Locating the pressure that yields a desired mean nearest-neighbour distance for TiRu (CsCl type)

At which pressure does the mean nearest-neighbour distance of TiRu (CsCl type) reach 2.6254 Å, within 0.0010 Å? We answer this with PBEsol calculations in ABINIT. No setting other than 0, 2, 4 and 6 GPa can be sampled.

At 0 GPa, the initial calculation yields 2.6398 Å. The value obtained so far is too high. It is known that pressure usually brings the atoms closer together, so the search moves to 2 GPa and obtains 2.6321 Å.

Drawing a straight line through the last two results points to about 3.7 GPa. The run at 4 GPa, closest to this, gives 2.6250 Å. This lies within the tolerance, and the search ends after three runs.